### Finding the biaxial strain in the (001) plane that gives ZnS (zinc blende) its target mean nearest-neighbour distance

This memo tracks a search: for ZnS (zinc blende), what biaxial strain in the (001) plane brings the mean nearest-neighbour distance to 2.303 Å within 0.001 Å? Each run uses PBEsol in Quantum ESPRESSO. The choice is restricted to the settings we can actually run, which are -3.6, -2.4, -1.2 and 0 %.

First up is -3.6 %, giving 2.296 Å.

So far the result is too low. We know that stretching a crystal usually moves its atoms apart, so that points to -2.4 % as the next setting. It gives 2.303 Å. Good enough: it is inside the tolerance band around 2.303 Å, so no further runs are needed.